Among 11 aluminium-doped crystals that contain oxygen, the aim was to find one with a change in volume per atom of −0.933 %, within 0.200 %. Each candidate was calculated separately with PET-OMat-S+D3(BJ) in UPET 0.3.1. Earlier calculations had given the distance to the site's neighbours for each candidate, as shown in the following table.

```
candidate	crystal structure	defect	mean distance to neighbours (Å)
Zn2PHO5	P-1	Al-doped, cell of 36 atoms	1.88
ZnO	zinc blende	Al-doped, cell of 32 atoms	1.81
Mg2SiSnO6	R3	Al-doped, cell of 70 atoms	1.93
SrSnO3	R-3	Al-doped, cell of 30 atoms	1.99
Na2CO3	C2/m	Al-doped, cell of 48 atoms	1.68
ZnCdH4O4	P2/m	Al-doped, cell of 40 atoms	1.94
GaInO3	Cm	Al-doped, cell of 30 atoms	1.83
Zn4GeSnO8	F-43m	Al-doped, cell of 28 atoms	1.96
SiGe3O8	C2	Al-doped, cell of 24 atoms	1.76
Mg3Zn5O8	Cm	Al-doped, cell of 32 atoms	1.81
Si3GeO8	Cmmm	Al-doped, cell of 48 atoms	1.88
```

The choice was guided by earlier results for aluminium-doped crystals that contain oxygen, in which a larger distance to the site's neighbours was mostly found together with a smaller change in volume per atom.

1. I started with Al-doped Mg2SiSnO6, which gave 0.878 %.
2. The value was too high. The next candidate therefore had a larger distance to the site's neighbours: Al-doped SrSnO3, with 1.99 Å, which gave −2.239 %.
3. From a straight line through the last two results, the target corresponded to a distance to the site's neighbours of about 1.96 Å. Among the candidates left, Al-doped Zn4GeSnO8 was nearest at 1.96 Å. Its result was −0.887 %.

The result was within the tolerance, so this crystal was the one looked for.